# Finding the share of Te replaced by S at which CdTe (zinc blende) reaches a target linear thermal expansion coefficient at 300 K

In this exercise, we look for the share of Te replaced by S at which CdTe (zinc blende) has a linear thermal expansion coefficient at 300 K of 5.4 ×10⁻⁶/K, to within 0.1 ×10⁻⁶/K. The calculations use PBEsol in VASP. Keep in mind that runs exist for 0, 25, 50, 75 and 100 % only.

The first run, at 25 %, gives 5.0 ×10⁻⁶/K. This value is below the target. With only one point, the direction is not yet clear, so we try 50 % next and get 4.9 ×10⁻⁶/K. The last step went the wrong way, so the next run is on the other side, at 0 %. It gives 5.4 ×10⁻⁶/K. This is within the tolerance, so the search ends here.